Which of 10 crystals that contain osmium has a degree of spin polarisation near the Fermi level of 21 %, to within 3 %? Each candidate is calculated in turn with PBEsol in GPAW. The candidates and their volume per atom, taken from earlier calculations, are shown below.

```
candidate	structure	volume per atom (Å³)
Rb2OsBr3Cl3	Fmm2	28.7
CoOs	CsCl type	12.2
Ba2TaOsO6	P4/mmm	13.2
K2OsBr2Cl4	Imm2	26.5
Tl2OsBr3Cl3	Fmm2	26.7
Ba2CaOsO6	Fm-3m	14.4
MnOsSn	P6_3/mmc	15.8
NbCo3Cu3Os	P-4m2	12.0
Cs2OsBr3Cl3	Fmm2	30.9
K2OsBr3Cl3	Fmm2	27.4
```

For crystals that contain osmium, previous results suggest that the degree of spin polarisation near the Fermi level is mostly higher when the volume per atom is larger, and the candidates are chosen with this in mind.

Ba2TaOsO6 is tried first and gives 2 %. Too low, so MnOsSn is chosen next for its larger volume per atom of 15.8 Å³. Its result is 20 %. That matches the target of 21 %, and the search stops after two runs.